What biaxial strain in the (10-10) plane brings the volume per atom of SrRu2O6 (P-31m) to 13.40 Å³, within 0.02 Å³? This was settled by calculations with r2SCAN, using VASP. No runs can be made at settings other than -1.6, -0.8, 0, +0.8 and +1.6 %.

First, a run at 0 % was made, giving 13.64 Å³. The run so far gave a value that is too high, and stretching a crystal usually gives it more volume. This points towards -0.8 %, which was run next and gave 13.52 Å³. By a linear estimate through the last two runs, about -1.60 % would be needed. At -1.6 %, the nearest setting available, 13.40 Å³ was obtained. The tolerance is met by this value, so the search was concluded.